### Searching over the strain along [110] under uniaxial stress for a wanted density in AlSb (zinc blende)

The question is at what strain along [110] under uniaxial stress the density of AlSb (zinc blende) equals 4.104 g/cm³, give or take 0.004 g/cm³. Each run is a SevenNet-0 calculation in SevenNet 0.13.0. Calculations can be done at -3, -1.5, 0, +1.5 and +3 % and at no other setting.

The first run, at 0 %, gives 4.084 g/cm³.

We are too low at the moment. Since stretching a crystal usually lowers its density, -1.5 % is the sensible next step. It comes out at 4.105 g/cm³. That is within the tolerance, so the search stops here.